## A target density among crystals of space group P6_3/mmc

The task is to find, among 13 crystals of space group P6_3/mmc, a crystal with a density of 4.142 g/cm³, to within 0.200 g/cm³. Each candidate is calculated separately with SevenNet-l3i5 in SevenNet. For guidance we use the mean atomic mass, which is known for all candidates:

```json
[
  {"candidate": "MgO", "mean atomic mass (u)": 20.2},
  {"candidate": "Ti3AlN2", "mean atomic mass (u)": 33.1},
  {"candidate": "MgTiN2", "mean atomic mass (u)": 25.0},
  {"candidate": "GaCo3", "mean atomic mass (u)": 61.6},
  {"candidate": "YGaO3", "mean atomic mass (u)": 41.3},
  {"candidate": "AlAuO2", "mean atomic mass (u)": 64.0},
  {"candidate": "RuPbO3", "mean atomic mass (u)": 71.3},
  {"candidate": "CaAgAs", "mean atomic mass (u)": 74.3},
  {"candidate": "Nb2PC", "mean atomic mass (u)": 57.2},
  {"candidate": "SrAuBi", "mean atomic mass (u)": 164.5},
  {"candidate": "BaTiS3", "mean atomic mass (u)": 56.3},
  {"candidate": "Cr2AlC", "mean atomic mass (u)": 35.7},
  {"candidate": "RbScO2", "mean atomic mass (u)": 40.6}
]
```

Within crystals of space group P6_3/mmc, earlier results show that the density is mostly higher when the mean atomic mass is higher. Candidates are chosen with this in mind.

1. For RuPbO3, the first candidate, the calculation gives 9.067 g/cm³.
2. Since the value is above the target, the next choice is MgO, whose mean atomic mass is lower at 20.2 u. The result is 2.941 g/cm³.
3. A straight line through the last two results puts the target at a mean atomic mass of about 30.2 u. Of those left, Ti3AlN2 comes nearest (33.1 u), and it gives 4.585 g/cm³.
4. Drawing a straight line through the last two results gives a mean atomic mass of about 29.6 u for the target. Next, then, is MgTiN2 (25.0 u), with 4.114 g/cm³.

This crystal is the one that was looked for, and the search ends.